Finding a match for a specified formation energy among crystals that contain indium

The goal was to identify which of 10 crystals that contain indium has a formation energy of -0.60 eV/atom to within 0.02 eV/atom. For this purpose, the formation energy was calculated with r2SCAN in VASP, one candidate after another.

The table below gives the known mean atomic mass for every candidate.

| candidate | structure | mean atomic mass (u) |
|---|---|---|
| Al2InP2N | Pm | 41 |
| GaInPt | half-Heusler | 127 |
| ScInN2 | Pmn2_1 | 47 |
| AlInAsN | P3m1 | 58 |
| AlInCu2Te4 | I-4 | 97 |
| GaIn4Sb5 | Imm2 | 114 |
| In6Pt | P4/mmm | 126 |
| Al3InAs4 | P-43m | 62 |
| InAu3Sb2 | I4/mmm | 158 |
| In4TeSe2S | Cm | 97 |

For crystals that contain indium, a higher mean atomic mass has mostly been found alongside a higher formation energy in earlier results, which informed the order in which candidates were examined.

1. For the first candidate, GaInPt, we obtain a formation energy of -0.56 eV/atom.
2. The value exceeds the target, and we therefore selected In6Pt, whose mean atomic mass of 126 u is lower. Its calculation gives -0.18 eV/atom.
3. The value for In6Pt departs further from the target, against the expected trend, so the mean atomic mass evidently does not determine the outcome on its own. We nevertheless continued the search. As the value lies above the target, the search continued with Al3InAs4, which has a lower mean atomic mass of 62 u and gives -0.56 eV/atom.
4. A straight line through the last two results puts the target at a mean atomic mass of about 55 u. Of those left, AlInAsN comes nearest (58 u), and it gives -0.28 eV/atom.
5. The result for AlInAsN did not follow the expected trend and moved away from the target, a reminder that the mean atomic mass is not all that matters. The search went on from there. As the value lies above the target, the search continued with Al2InP2N, which has a lower mean atomic mass of 41 u and gives -0.59 eV/atom.

With agreement within the tolerance, this crystal is the one sought, found after five runs.